For Sr2MgWO6 (I4/m), we are looking for the biaxial strain in the (001) plane that gives a density of 6.278 g/cm³ within 0.020 g/cm³. Each run is a PBE calculation in VASP 6.6.1. Only -3, -2, -1 and 0 % are open to us as settings for the runs.

Starting from 0 %, we get 6.245 g/cm³. Our current value is too low, and stretching a crystal usually lowers its density. That tells us which side to search, so the next setting was −2 %, giving 6.394 g/cm³. With the target somewhere between the runs at −2 % and 0 %, we picked −1 %, which lies between them. It comes out at 6.321 g/cm³. This search finds no suitable setting. The results for −1 % and 0 %, which are neighbours, enclose 6.278 g/cm³ without either falling inside the tolerance. 0 % gets closest, with 6.245 g/cm³, and a linear interpolation suggests about −0.4 % would be needed.

Here are all the runs so far, in the order they were made.

| strain (%) | density (g/cm³) |
|---|---|
| 0 | 6.245 |
| −2 | 6.394 |
| −1 | 6.321 |